Selection among films with (111) faces that contain chlorine by electron affinity

Which of 9 films with (111) faces that contain chlorine has an electron affinity of 1.672 eV, within 0.080 eV, is determined by calculating the electron affinity of one candidate at a time with HSE06@PBE in GPAW. Structural relaxation preceded the calculations and was carried out with PBEsol. The band gap of each candidate is known from earlier calculations and is listed below.

```
candidate      crystal structure                               film  band gap (eV)
Cs2HfCl6(111)              Fm-3m                             17.8 Å            5.8
SrCl2(111)              fluorite                              8.0 Å            6.6
CaCl2(111)              fluorite                              7.6 Å            6.6
Si4Cl(111)                     –  13 Å, H-capped, Cl at the surface            1.5
Cs2SnCl6(111)              Fm-3m                             17.9 Å            4.1
Cs2TeCl6(111)              Fm-3m                              6.0 Å            3.6
CaICl(111)                     –              8 Å, I at the surface            5.6
CaBrCl(111)                    –             8 Å, Br at the surface            6.2
CaClF(111)                     –              8 Å, F at the surface            6.4
```

Among films with (111) faces that contain chlorine, a larger band gap has in earlier results mostly gone with a smaller electron affinity, and the choice is made accordingly.

1. Cs2HfCl6(111) is calculated first. Its electron affinity is 1.969 eV.
2. The result is too high. The next candidate therefore has a larger band gap: CaBrCl(111), at 6.2 eV, which gives 2.036 eV.
3. The value for CaBrCl(111) runs counter to the rule of thumb and moves away from the target. Factors other than the band gap evidently contribute, and further candidates are examined. Since the value exceeds the target, the search moves to a larger band gap and takes SrCl2(111) (6.6 eV). Its result is 1.655 eV.

With this result the target of 1.672 eV is met within the tolerance, and the search among the crystals ends here.